# Search for the share of As replaced by Sb that gives Al4GaAs3P2 (Imm2) a target lattice parameter b

The question is at which share of As replaced by Sb the lattice parameter b of Al4GaAs3P2 (Imm2) reaches 4.12 Å, within 0.01 Å. Calculations with HSE06 in VASP answer it. No runs can be made at settings other than 0, 16.7, 66.7, 83.3 and 100 %.

Run 1: 0 %. Result: 3.95 Å.
Step one took the extreme setting. The value came out too low. This leaves settings on a single side. 16.7 % is chosen next. The result is 3.98 Å.
By a straight line through the last two points, the target lies near 95 %. 100 % is the nearest setting available. It yields 4.15 Å.
A linear estimate from the last two runs gives about 85 %. The closest setting available is 83.3 %. The run there gives 4.12 Å.
This lies within the tolerance. The search ends after four runs.